I look for the share of Sc replaced by Y that gives Sc3Ga2InN6 (Cm) an effective electron mass of 0.185 mₑ, within 0.006 mₑ. Method: PBEsol, run in the unnamed plane-wave code. Only 0, 33.3, 66.7 and 100 % can be computed, so I stay with those.

The first run, at 0 %, gives 0.451 mₑ. I started at one end of the available settings and the value was too high. Every remaining setting lies on one side. With 33.3 % the value is 0.432 mₑ. Closer, not there yet. I continue to 66.7 % and get 0.187 mₑ. That meets the target of 0.185 mₑ, and I end the search.